Which of 8 crystals of four elements has an electronic permittivity of 8.93, to within 0.20? We calculate the electronic permittivity one candidate at a time with PBEsol in VASP 6.6.1. The table below lists the minimum direct gap of each candidate, taken from earlier calculations.

| candidate | structure | minimum direct gap (eV) |
|---|---|---|
| SrPtTeO6 | P312 | 2.34 |
| SrTi2PbO6 | Fm-3m | 1.91 |
| TaNbBi2O8 | P2 | 2.37 |
| Ga3AsP2O12 | C2 | 3.81 |
| TiPbSO2 | P4mm | 1.40 |
| Zr2SiSnO8 | Pmmm | 1.62 |
| La2MgSiO6 | R-3 | 4.18 |
| CaMg2AsP | P3m1 | 1.96 |

Among crystals of four elements, a larger minimum direct gap has in earlier results mostly gone with a lower electronic permittivity, and we use this to pick the next candidate.

The first candidate is Ga3AsP2O12, and its electronic permittivity comes out as 2.87.

That falls short. A crystal with a smaller minimum direct gap is next, namely TiPbSO2 at 1.40 eV, giving 9.00.

The search ends here, since this crystal is the one sought.